Target: Debye temperature = 572.33 K ± 10.00 K. Candidates: 9 crystals that contain oxygen. Method: MACE-MPA-0 in MACE 0.3.16, one candidate per run.

Known mean atomic mass of the candidates:

\begin{tabular}{lr}
\hline
candidate & mean atomic mass (u) \\
\hline
Al2Ga2SnO8 (C2/m) & 33.9 \\
ZrGeO4 (Pc) & 38.0 \\
Hf2TiO6 (Immm) & 55.6 \\
Ba2ScBiO6 (Fm-3m) & 62.5 \\
AuBiP2O7 (C2) & 52.7 \\
ScGa3B4O12 (R32) & 24.5 \\
ScTaO4 (Pbcn) & 48.3 \\
Zn3CdO4 (Cm) & 46.6 \\
Sr2ZrHfO6 (P2\_1/c) & 54.1 \\
\hline
\end{tabular}

Among crystals that contain oxygen, a higher mean atomic mass has in earlier results mostly gone with a lower Debye temperature. The choice of candidates follows this rule. Ba2ScBiO6 is calculated first. Its Debye temperature is 438.85 K. Too low. Next: Zn3CdO4, with a lower mean atomic mass (46.6 u). Result: 330.24 K. For Zn3CdO4 the value departs from the target against the expected trend. Factors other than the mean atomic mass evidently contribute, and the search proceeds. Since the value lies below the target, ScGa3B4O12 is chosen for its lower mean atomic mass of 24.5 u. It yields 616.96 K. The value is above the target, which calls for a higher mean atomic mass. Al2Ga2SnO8, at 33.9 u, gives 564.83 K. With this result the crystal matches the target of 572.33 K within the tolerance, and the search stops.